**Search over biaxial strain in the (0001) plane for a specified in-plane stress of Lu2O3 (P-3m1)**

For Lu2O3 (P-3m1), the biaxial strain in the (0001) plane is sought at which the in-plane stress equals 2.25 GPa to within 0.40 GPa. The in-plane stress is calculated with PBE+D3 using SIESTA. Only the settings -1.5, -0.75, +0.75 and +1.5 % were available for the calculations.

The series began at -0.75 %, with a result of -2.12 GPa. Since the value so far is too low and more stretching needs more tensile stress, the search continued with +0.75 %. This run gave 2.10 GPa. The result agrees with the target of 2.25 GPa within the tolerance, so no further runs are needed. The search took two runs.